Biaxial strain in the (0001) plane needed for a target minimum optical phonon frequency in YAlO3 (R-3c)

Goal: find the biaxial strain in the (0001) plane at which YAlO3 (R-3c) has a minimum optical phonon frequency of 73.30 cm⁻¹, within 2.00 cm⁻¹. We use r2SCAN calculations in VASP 6.6.1. The data set covers 0, +0.75, +1.5 and +2.25 % and no other settings.

The first run, at 0 %, gives 40.47 cm⁻¹. The first result, from an end setting, was too low. Settings on one side are all that is left. We try +0.75 % next. The result is 57.08 cm⁻¹.

A linear estimate from the last two runs gives about +1.48 %. We run at the nearest setting, +1.5 %, and get 67.35 cm⁻¹. A linear estimate places the target at about +1.93 %. So the next run is at +2.25 %, which gives 73.65 cm⁻¹. The target is met within the tolerance. The search ends after four runs.